Among 14 crystals that contain indium, the aim is one with an estimated Vickers hardness of 4.69 GPa, give or take 0.30 GPa. The estimated Vickers hardness is calculated with PBEsol in the unnamed code for one candidate after another.

Previous calculations supply the mean nearest-neighbour distance for all of the candidates, collected here.

| candidate | structure | mean nearest-neighbour distance (Å) |
|---|---|---|
| Ga2In4As3N3 | P3m1 | 2.212 |
| AlGaInSb3 | P6_3mc | 2.688 |
| GaIn2N3 | Imm2 | 2.019 |
| In4SbAsP2 | Cm | 2.589 |
| In4SbAsP2 | I-42m | 2.610 |
| In7Sb2As4P | R3m | 2.642 |
| AlGa3InP5 | R3m | 2.371 |
| Al3Ga2InP6 | Pm | 2.370 |
| Ga2InSb3 | I-4m2 | 2.685 |
| AlGaIn3As5 | Cm | 2.509 |
| Al5InSb6 | Pmm2 | 2.675 |
| Al3GaIn2P6 | P3m1 | 2.392 |
| Al3GaIn2N6 | P1 | 1.941 |
| AlGa2In2Sb5 | R3m | 2.685 |

Guided by earlier results for crystals that contain indium, the search relies on the finding that those with a larger mean nearest-neighbour distance mostly show a lower estimated Vickers hardness. First up is Al3GaIn2N6, with a result of 13.92 GPa. Too high, then. Next is AlGaInSb3, whose mean nearest-neighbour distance of 2.688 Å is larger, and it yields 3.66 GPa. Joining the last two results with a straight line points to a mean nearest-neighbour distance of roughly 2.613 Å. That makes In4SbAsP2 (I-42m), with 2.610 Å, the next choice. It returns 4.03 GPa. By a linear estimate from the last two results, the target lies near a mean nearest-neighbour distance of 2.471 Å. The closest remaining candidate is AlGaIn3As5, at 2.509 Å, which yields 4.76 GPa. This crystal fits, and the search ends here.